# Matching a target effective electron mass within crystals of three elements

This entry records a search among 12 crystals of three elements for an effective electron mass of 0.229 mₑ, within 0.030 mₑ. I run r2SCAN in the unnamed code for one candidate at a time. Earlier calculations give the following minimum direct gap for the candidates:

```
candidate	structure	minimum direct gap (eV)
SrCa2O3	Immm	3.4
SnPI	Cm	0.6
Sc3In2N5	R-3m	2.2
SrHfO3	cubic perovskite	4.6
AlGa2N3	I-4m2	2.9
AgAuO	Cmme	0.9
ZrZnO3	R-3	4.5
BaPtS3	P6_3/mmc	1.2
GaIn3N4	Cm	0.3
SrMgO4	I422	3.5
GaInS3	P6_3/mmc	0.3
YGa4N5	C2/m	2.0
```

I rely on a trend seen in earlier results for crystals of three elements: those with a larger minimum direct gap mostly have a larger effective electron mass. I start with GaIn3N4, which gives 0.046 mₑ. Too low, so I move to a larger minimum direct gap and pick AgAuO (0.9 eV). The result is 0.492 mₑ. Going by a straight line through the last two results, the target lies near a minimum direct gap of 0.5 eV. The closest remaining candidate is SnPI, at 0.6 eV, which gives 0.212 mₑ. This crystal meets the target within the tolerance, and I stopped after three runs.